Among 15 films that contain tellurium, the aim was to find one with an electron affinity of 3.27 eV, within 0.05 eV. Each candidate was calculated separately with PBE in CP2K.

The following table gives the band gap of the candidates, which had been calculated earlier.

| candidate | crystal structure | film | band gap (eV) |
|---|---|---|---|
| Cs2TeCl6(111) | Fm-3m | 6.2 Å | 2.737 |
| Sn4PbTe4Se(100) | I4mm | 9.0 Å | 0.565 |
| MnCdTe2(100) | Pmn2_1 | 4.6 Å | 1.296 |
| AlGaTeO6(100) | P-42_1m | 6.9 Å | 1.027 |
| Ge2SnTe2Se(11-20) | P3m1 | 4.2 Å | 0.875 |
| ZnHg2Te3(010) | Imm2 | 13.7 Å | 0.696 |
| CaHfTeO2(100) | I4mm | 3.8 Å | 1.683 |
| LiGaTe2(110) | I-42d | 4.5 Å | 2.162 |
| SnPbTe2(11-20) | R-3m | 9.2 Å | 0.778 |
| InCuTe2(010) | C2/m | 4.1 Å | 1.485 |
| CdSnTe2(11-20) | R-3m | 4.5 Å | 0.829 |
| KInTe2(101) | I4/mcm | 8.5 Å | 1.342 |
| ZnTe(110) | zinc blende | 10.9 Å | 1.731 |
| Zn2TeS(110) | – | 9 Å, S at the surface | 1.073 |
| Cd5Te4Se(11-20) | R3m | 9.2 Å | 1.351 |

Among films that contain tellurium, a larger band gap had mostly come with a smaller electron affinity in earlier results, so this trend was followed when picking candidates. For the first candidate, KInTe2(101), the electron affinity was 3.41 eV. Since the result was above the target, I moved to a larger band gap and took InCuTe2(010) (1.485 eV). This gave 3.73 eV. Against the rule of thumb, InCuTe2(010) took the result further from the target. The band gap was clearly not the only thing that counted, and the search went on. Because the result was too high, the search turned to a larger band gap. ZnTe(110), with a band gap of 1.731 eV, gave 3.42 eV. To bring the value down, a candidate with a larger band gap was needed. The choice was LiGaTe2(110), at 2.162 eV, and its result was 3.28 eV. Since this was close enough to 3.27 eV, this crystal was the one looked for and the search ended after four runs.